Choosing among films with (111) faces by their surface energies

Which of 14 films with (111) faces has a surface energy of 1.232 J/m², within 0.040 J/m²? The surface energy is calculated with EAM in LAMMPS, one candidate at a time. The table below lists the mean nearest-neighbour distance of every candidate, taken from earlier calculations.

```
candidate   crystal structure    film  mean nearest-neighbour distance (Å)
TaAg3(111)         Cu3Au type   7.2 Å                               2.8142
Pd(111)                   fcc   9.1 Å                               2.6910
Ag3Pd(111)         Cu3Au type   9.4 Å                               2.7829
Al3Ag(111)         Cu3Au type   9.3 Å                               2.8194
AuPd3(111)         Cu3Au type   9.1 Å                               2.7298
Co3Au(111)         Cu3Au type   6.3 Å                               2.5594
Pt(111)                   fcc  13.6 Å                               2.7119
Co3Ag(111)         Cu3Au type   8.5 Å                               2.5293
AgPt3(111)         Cu3Au type   4.5 Å                               2.6178
FePd3(111)         Cu3Au type   4.5 Å                               2.6447
MgAg3(111)         Cu3Au type   4.8 Å                               2.8068
Ta(111)                   bcc   6.6 Å                               2.7000
Al3Ni(111)         Cu3Au type   6.7 Å                               2.6198
PdPt3(111)         Cu3Au type  11.4 Å                               2.7002
```

The choice is guided by earlier results for films with (111) faces, in which a larger mean nearest-neighbour distance mostly comes with a lower surface energy.

For the first candidate, Co3Ag(111), the calculation gives 1.450 J/m². Too high. A larger mean nearest-neighbour distance should help, so the next candidate is Co3Au(111), with a mean nearest-neighbour distance of 2.5594 Å. It gives 1.592 J/m². The result for Co3Au(111) moved away from the target, against the rule of thumb, so the mean nearest-neighbour distance is not all that counts. The search continues. Since the value is too high, we choose Al3Ni(111), whose mean nearest-neighbour distance is larger, at 2.6198 Å. Its result is 1.265 J/m². This is the crystal we were looking for, so the search ends here.